### Which of the crystals that contain platinum has the desired band gap

Among 11 crystals that contain platinum, the task is to identify a crystal whose band gap equals 2.31 eV within 0.04 eV. Each candidate in turn is calculated with PBE0 in VASP. The geometries were taken from an earlier relaxation with PBEsol.

The following table gives the mean atomic mass of each candidate, which is known beforehand.

<table>
<tr><th>candidate</th><th>structure</th><th>mean atomic mass (u)</th></tr>
<tr><td>ZrPtGe</td><td>half-Heusler</td><td>119.6</td></tr>
<tr><td>Ti4PdPt3Si4</td><td>P-43m</td><td>83.0</td></tr>
<tr><td>Ti4PdPt3Sn4</td><td>P-43m</td><td>113.2</td></tr>
<tr><td>Hf2NiPtGe2</td><td>P-4m2</td><td>126.0</td></tr>
<tr><td>LuPtSb</td><td>half-Heusler</td><td>163.9</td></tr>
<tr><td>GdPtSb</td><td>half-Heusler</td><td>158.0</td></tr>
<tr><td>Ti4PdPt3Ge4</td><td>P-43m</td><td>97.8</td></tr>
<tr><td>YPtSb</td><td>half-Heusler</td><td>135.2</td></tr>
<tr><td>Zr2Hf4Ni3Pt3Ge6</td><td>Pmm2</td><td>116.3</td></tr>
<tr><td>Zr2NiPtGe2</td><td>P-4m2</td><td>96.9</td></tr>
<tr><td>Cs2PtBr6</td><td>Fm-3m</td><td>104.5</td></tr>
</table>

Earlier results suggest a useful rule for crystals that contain platinum: where the mean atomic mass is higher, the band gap is mostly smaller. The search followed this rule in choosing candidates.

The search begins with LuPtSb, for which the calculation gives 1.30 eV.

Since the result lies below the target, the next candidate should have a lower mean atomic mass. This is ZrPtGe, with 119.6 u, and its calculation gives 2.32 eV.

Since this lies within the tolerance, the crystal in question is the one sought, and the search stops after two runs.